### The strain normal to the plane of WSeS (P-6m2) as a function of biaxial strain in the (0001) plane

The study seeks the biaxial strain in the (0001) plane at which WSeS (P-6m2) has a strain normal to the plane of −0.393 %, within 0.040 %. We run r2SCAN+D3(BJ) in VASP to find it. Runs are available at -1, -0.5, +0.5 and +1 % and at no other setting.

At +0.5 %, the first calculation yields −0.191 %. The value so far is too high. Since a crystal that is stretched in a plane usually gets thinner across it, the search moves to +1 %, which gives −0.405 %.

This falls inside the tolerance, and no further run is needed. From an interpolation between the runs, we estimate that +0.972 % gives exactly −0.393 %.